This search looks for the biaxial strain in its plane that gives Sb2Te3 (single layer) a film height of 7.20 Å, with a tolerance of 0.02 Å. All runs use PBE in GPAW 26.7.0. Runs are available only at -3, -1.5, 0, +1.5 and +3 %.

At 0 %, the first result is 7.40 Å. The value is above the target. To find the direction, a second run is made at -1.5 %, giving 7.51 Å. A linear estimate from the last two results puts the target near +2.7 %. The closest setting is +3 %, which gives 7.19 Å. This meets the target of 7.20 Å within the tolerance, and the search stops after three runs.

The following table gives every run described above, in order of execution.

| strain (%) | height (Å) |
|---|---|
| 0 | 7.40 |
| -1.5 | 7.51 |
| 3 | 7.19 |